### Searching films with (11-20) faces for a target electron affinity

The aim is to find, among 11 films with (11-20) faces, one with an electron affinity of 3.937 eV to within 0.070 eV. Each candidate was calculated in turn with vdW-DF-C09 in SIESTA. The crystal structures had been relaxed beforehand with PBEsol. The band gap of each candidate is already known from earlier calculations:

```
candidate	crystal structure	film	band gap (eV)
MgPbSeC(11-20)	R3m	3.9 Å	0.626
ZnSiBiAs(11-20)	R3m	8.3 Å	0.265
Mg3ZnO4(11-20)	R-3m	4.5 Å	0.648
InBAsP(11-20)	P3m1	7.4 Å	0.775
GaInSbN(11-20)	P3m1	7.8 Å	0.204
MgZn3O4(11-20)	P3m1	4.9 Å	2.068
Ga2PN(11-20)	P3m1	3.5 Å	2.215
NaSnN(11-20)	P6_3mc	8.3 Å	0.648
ScAlN2(11-20)	P3m1	8.3 Å	2.224
MgZn4Se4S(11-20)	R3m	4.0 Å	2.872
AlGa3AsP3(11-20)	R3m	9.7 Å	0.852
```

Earlier results for films with (11-20) faces suggest that the electron affinity is mostly smaller where the band gap is larger, and the search uses this as a guide.

First up is MgZn4Se4S(11-20): its electron affinity comes out at 3.178 eV. Below the target, hence a smaller band gap: MgZn3O4(11-20), with 2.068 eV, gives 3.784 eV. The result is below the target, so we moved to AlGa3AsP3(11-20), whose band gap is smaller at 0.852 eV. It gives 4.369 eV. No crystal was found. On the evidence gathered and the rule steering the search, the band gap ought to lie between 0.852 eV and 2.068 eV, and no untried candidate has a band gap in that range. The best result was MgZn3O4(11-20)'s, at 3.784 eV.